Among 12 point defects in crystals that contain lead, I searched for one with a defect formation energy of 3.1 eV, within 0.2 eV. The calculations used PBE in VASP, one candidate per run.

Earlier calculations give the outward shift of the neighbours of each candidate. Here they are:

| candidate | crystal structure | defect | mean outward shift of neighbours (Å) |
|---|---|---|---|
| BaAl4PbTe8 | P422 | Al vacancy (site 1 of 2), cell of 27 atoms | 0.121 |
| Si4Ge6SnPb | Pm | Ge vacancy (site 6 of 6), cell of 23 atoms | -0.276 |
| MgPb2Se2S | P-3m1 | S vacancy, cell of 23 atoms | -0.075 |
| Si5PbC6 | P3m1 | C vacancy (site 4 of 6), cell of 35 atoms | -0.001 |
| ZrTi2Pb3O9 | Pmm2 | Pb vacancy (site 2 of 2), cell of 29 atoms | 0.168 |
| GaPb3 | P6_3/mmc | Pb-on-Ga antisite, cell of 24 atoms | 0.055 |
| SnPbTeS | R3m | Sn vacancy, cell of 27 atoms | 0.079 |
| Mg4SnPbO8 | F-43m | Mg vacancy, cell of 27 atoms | 0.190 |
| Si6SnPb | R3m | Si-on-Sn antisite, cell of 32 atoms | -0.175 |
| SnPb5Se2S4 | C2/m | Sn-on-Se antisite, cell of 24 atoms | -0.004 |
| LaAl2Pb2 | P-3m1 | Al-on-Pb antisite, cell of 30 atoms | -0.318 |
| Pb3Te2Se | P-3m1 | Pb vacancy (next to 3 Se and 3 Te), cell of 23 atoms | 0.053 |

For point defects in crystals that contain lead, earlier results link the two properties. Those with a larger outward shift of the neighbours mostly have a higher defect formation energy. I picked candidates on that basis.

1. I started with the Pb-on-Ga antisite in GaPb3, which gives -0.2 eV.
2. The result is below the target. I moved to a crystal with a larger outward shift of the neighbours, the Mg vacancy in Mg4SnPbO8 with 0.190 Å. It comes out at 8.9 eV.
3. Joining the last two results with a straight line, the target falls at an outward shift of the neighbours of about 0.104 Å. Of the remaining crystals, the Al vacancy in BaAl4PbTe8 is closest, at 0.121 Å. It gives 3.5 eV.
4. From the last two runs, a linear estimate gives an outward shift of the neighbours of roughly 0.116 Å. The Sn vacancy in SnPbTeS has 0.079 Å, the nearest of those left. The result is 1.4 eV.

The short answer is that the search found nothing. In total it took four runs. Based on what we computed and on the search rule, the outward shift of the neighbours we need lies between 0.079 Å and 0.121 Å. I went through the candidates we had not tried yet. None of them has an outward shift of the neighbours in that range. The best we got was 3.5 eV, for the Al vacancy in BaAl4PbTe8.